At which biaxial strain in the (100) plane the mean nearest-neighbour distance of Sr2ZrNbO6 (I4/m) comes to 2.139 Å, within 0.002 Å, is settled here by calculations with PBE in VASP. Only the settings -2.4, -1.2, 0, +1.2 and +2.4 % were available for the runs.

With 0 % as the first setting, the result is 2.167 Å. It is known that stretching a crystal usually moves its atoms apart. With the present value too high, the next run therefore uses -2.4 %, which yields 2.138 Å.

Here the tolerance is met, and the search stops after two runs in total. Between the runs, interpolation places exactly 2.139 Å at about -2.32 %.